Selection from films with (100) faces by ionisation energy

Which of 11 films with (100) faces has an ionisation energy of 4.3 eV, within 0.1 eV? The ionisation energy is calculated for one candidate at a time with PBEsol in the unnamed plane-wave code. Candidates and their band gap, from prior calculations:

```
candidate	crystal structure	film	band gap (eV)
KLaTi2O6(100)	I-42m	5.5 Å	3.128
TiCdCu2S4(100)	I-42m	10.9 Å	0.753
HfO2(100)	P2_1/c	5.0 Å	3.596
Zn4CdTe4Se(100)	Imm2	6.4 Å	1.584
HgSO4(100)	Pmn2_1	13.1 Å	1.536
Zr4P4C(100)	I4/mmm	4.6 Å	0.512
YNbO4(100)	P2_1	10.2 Å	2.756
ThSeO(100)	P4/nmm	6.0 Å	1.879
Mg2Zn2HgSe5(100)	I-4m2	6.2 Å	1.411
Sc2O3(100)	C2/m	5.6 Å	3.806
CuAsS(100)	Pnma	5.6 Å	0.347
```

Trend from earlier results, limited to films with (100) faces: larger band gap, mostly higher ionisation energy. Candidates are picked accordingly.

Run 1 is ThSeO(100). Its ionisation energy is 4.7 eV. To bring the value down, Mg2Zn2HgSe5(100) is taken next, with a smaller band gap of 1.411 eV. It gives 5.4 eV. The result for Mg2Zn2HgSe5(100) moved away from the target, against the rule of thumb. Band gap alone does not decide the outcome. The search continues. To bring the value down, Zr4P4C(100) is taken next, with a smaller band gap of 0.512 eV. It gives 4.3 eV. This is the crystal sought, and the search ends.